Sr2ZrO4 (I4/mmm): setting the minimum direct gap by means of strain along [001] under uniaxial stress

This section describes a search for the strain along [001] under uniaxial stress that brings the minimum direct gap of Sr2ZrO4 (I4/mmm) to 3.13 eV, within 0.01 eV. All runs use WC in SIESTA. The set of admissible settings is restricted to -2.4, -1.6, -0.8 and 0 %.

The search begins at 0 %, where the result is 3.23 eV. At the extreme setting used first, the computed value is too high. The remaining settings lie on a single side, and -0.8 % is taken next. It gives 3.18 eV.

Fitting a straight line to the two most recent runs gives an estimate of about -1.60 %. The nearest setting that can be used is -1.6 %, where the result is 3.13 eV. The result matches the target within the tolerance, and the workflow stops after three runs.

The runs described above are listed below in the order in which they were performed.

| strain (%) | minimum direct gap (eV) |
|---|---|
| 0 | 3.23 |
| -0.8 | 3.18 |
| -1.6 | 3.13 |